**The minimum direct gap of Hf3Si3N8 (C2) and the biaxial strain in the (001) plane needed to hit the target**

I wanted to find the biaxial strain in the (001) plane at which Hf3Si3N8 (C2) has a minimum direct gap of 1.84 eV (tolerance 0.01 eV), so I ran VASP with PBEsol at several settings. The settings available to me are -0.5, 0, +0.5 and +1 %, and nothing in between.

I started at 0 % and got 1.76 eV. The value was below the target. Since a single run doesn't show the direction, I made a second one at -0.5 %, which gave 1.71 eV. The last two runs, joined by a straight line, point to about +0.80 %. I went with +1 %, the closest I could do, which gave 1.84 eV. That falls within the tolerance, so I did not need further runs. It took three runs in all.